Task: find the strain along [11-20] under uniaxial stress that gives Al2CS (R3m) a volume per atom of 15.310 Å³, within 0.010 Å³. The answer comes from PET-OMAD-S calculations done in UPET. Runs can only be done at -1, 0, +1 and +2 %.

The search starts at −1 %. The result is 15.232 Å³. So far the result is too low. It is known that stretching a crystal usually gives it more volume. This points to 0 % as the next setting, which gives 15.313 Å³. This is within the tolerance. The search is complete.